# Finding the biaxial strain in the (001) plane that gives La2Sb (I4/mmm) a specified strain normal to the plane

At which biaxial strain in the (001) plane does the strain normal to the plane of La2Sb (I4/mmm) come to −1.361 %, within 0.100 %? Calculations with PET-OMat-S, carried out in UPET 0.3.1, are used to answer this. Runs are possible at -2, -1, +1 and +2 %, and at no intermediate or other setting.

The first run, at −1 %, gives 0.755 %. The current value is too high. It is known that a crystal that is stretched in a plane usually gets thinner across it, so the search continues with +2 %, which yields −1.418 %.

This is within the tolerance, and the search ends here. By interpolation between the runs, a value of exactly −1.361 % corresponds to about +1.92 %.